The bulk modulus is to be 76.03 GPa, within 9.00 GPa, for one of 12 crystals of four elements. Candidates are calculated singly with PET-OMat-S, using UPET 0.3.1. Earlier calculations give the volume per atom of each candidate, listed below.

```
candidate,structure,volume per atom (Å³)
ZnFeCo4S8,F-43m,15.62
Hf2Ni8As3P,Amm2,13.00
TiNbCN,I-4m2,10.67
Ba2AgAuP2,P-6m2,26.50
YScGaAu,F-43m,21.65
Zr2Hf2C3N,R-3m,12.61
Ba4MgZnAs4,I222,32.08
Cd12TeSe2S9,P31m,27.53
Sc2AlGaO6,R3,10.65
CdCoC2S6,R-3,17.29
CoCu2AuSn4,P3m1,19.65
Ta2V3CN4,Amm2,9.72
```

In earlier results for crystals of four elements, the volume per atom and bulk modulus mostly move in opposite directions, a larger volume per atom going with a lower bulk modulus. This shapes the choice.

We begin with Sc2AlGaO6, which gives 188.68 GPa. The result is too high, so a crystal with a larger volume per atom comes next: CoCu2AuSn4, with a volume per atom of 19.65 Å³. It gives 84.01 GPa. We have found the crystal matching 76.03 GPa, after two runs.